I want to find which of 10 films that contain phosphorus has an electron affinity of 3.792 eV, within 0.040 eV. I calculate the electron affinity for one candidate at a time with PBEsol in GPAW 26.7.0. All geometries come from an earlier relaxation with PBE. I collected the band gap of the candidates from earlier calculations:

| candidate | crystal structure | film | band gap (eV) |
|---|---|---|---|
| Ga2BiP(11-20) | R3m | 8.4 Å | 0.658 |
| In2SbP(110) | – | 8 Å, Sb at the surface | 0.597 |
| Na3PSe4(100) | P-42_1c | 11.1 Å | 1.442 |
| AlGa2P3(11-20) | P3m1 | 5.8 Å | 0.478 |
| AlBPN(11-20) | P3m1 | 9.5 Å | 1.569 |
| Ga2SbP(100) | Pmn2_1 | 4.1 Å | 1.610 |
| Al4GaAs2P3(100) | Imm2 | 7.9 Å | 1.278 |
| Al10Ga5As9P6(100) | – | 10 Å, P at the surface | 0.788 |
| AlGaPN(11-20) | R3m | 5.3 Å | 0.620 |
| InBPN(11-20) | R3m | 10.2 Å | 0.230 |

Earlier results for films that contain phosphorus show that those with a larger band gap mostly have a smaller electron affinity. I use this to choose the next candidate.

The first candidate is AlGaPN(11-20), and its electron affinity comes out as 4.688 eV. To bring the value down I chose Na3PSe4(100), whose band gap of 1.442 eV is larger. Its result is 3.978 eV. The result is above the target, so I picked Ga2SbP(100), with a larger band gap of 1.610 eV. Result: 3.807 eV. Ga2SbP(100) comes out at 3.807 eV, which meets the target of 3.792 eV.